Locating the share of Sn replaced by Ge that yields the required lattice parameter c in Sn2SeS3 (R-3m)

To find the share of Sn replaced by Ge giving Sn2SeS3 (R-3m) a lattice parameter c of 17.0554 Å (tolerance 0.2000 Å), a series of LDA calculations was carried out in VASP. Calculations are available only at 0, 25, 50, 75 and 100 %.

The first run, at 25 %, gives 17.5951 Å. The result exceeds the target, and a second point is needed to see which way to go. At 0 % the value is 17.6832 Å. Reversing direction, the next run at 50 % gives 17.5012 Å.

Still short of the target, though in the right direction. Going further, to 75 %, gives 17.4119 Å. Continuing in the same direction, the next run at 100 % gives 16.5828 Å. No available setting reaches 17.0554 Å within the tolerance. The adjacent settings 75 % and 100 % give results on either side of it. Setting 75 % is the closer, with 17.4119 Å, and a linear estimate between the two gives about 86 %.